At what share of Sc replaced by Al does the volume per atom of YSc4GaN6 (C2) come to 11.378 Å³, within a tolerance of 0.100 Å³? This is settled by calculations at the r2SCAN level in the unnamed code. Calculations are, however, available only at 0, 25, 50 and 100 %, so the answer must be drawn from these settings alone.

The calculation at 100 % returns 9.597 Å³. At the extreme setting tried first, the value came out too low. This leaves only the settings on one side of it, and of these 50 % is the next to be tried, yielding 10.697 Å³. A linear estimate from the last two points places the target near 19 %, so the next run is at 25 %, the closest setting available. It gives 11.356 Å³. This agrees with the target of 11.378 Å³ to within the tolerance, and the search ends after three runs.

The runs described above are listed in the table below, in the order in which they were carried out.

```
share replaced (%)	volume per atom (Å³)
100	9.597
50	10.697
25	11.356
```